Target: a minimum direct gap of 3.50 eV, within 0.20 eV, for one of 12 crystals that contain aluminium. Calculations are done one at a time with PBE in SIESTA 5.4.2. Listed here: mean nearest-neighbour distance for every candidate, taken from earlier calculations.

```
candidate          mean nearest-neighbour distance (Å)
YAlO3 (Pnma)                                      1.99
ScAlGaInO6 (R3)                                   1.98
Ba2NbAlO6 (Fm-3m)                                 2.17
Al2InAs2P (Imm2)                                  2.46
Na2LiAlF6 (Fm-3m)                                 2.02
Y3AlN4 (P-43m)                                    2.10
Al4C3 (R-3m)                                      1.98
AlInAs2 (P-4m2)                                   2.55
Sc2AlGaO6 (P-6m2)                                 1.96
AlGaS3 (Cm)                                       2.33
Al2O3 (Fdd2)                                      1.83
LuAl2GaO6 (Cm)                                    1.85
```

Earlier results for crystals that contain aluminium show that those with a larger mean nearest-neighbour distance mostly have a smaller minimum direct gap. This guides the choice. For Y3AlN4, taken first, the minimum direct gap is 0.71 eV. To bring the value up, Al2O3 is chosen (mean nearest-neighbour distance 1.83 Å, smaller). Result: 4.18 eV. Linear estimate: target at a mean nearest-neighbour distance near 1.88 Å. Of the remaining candidates, LuAl2GaO6 at 1.85 Å comes closest. Result: 3.03 eV. Closest so far: LuAl2GaO6, at 3.03 eV. The search rule and the results point to a mean nearest-neighbour distance from 1.83 Å to 1.85 Å for the wanted crystal, and no untried candidate has one in that range. Search closed after three runs with no crystal found.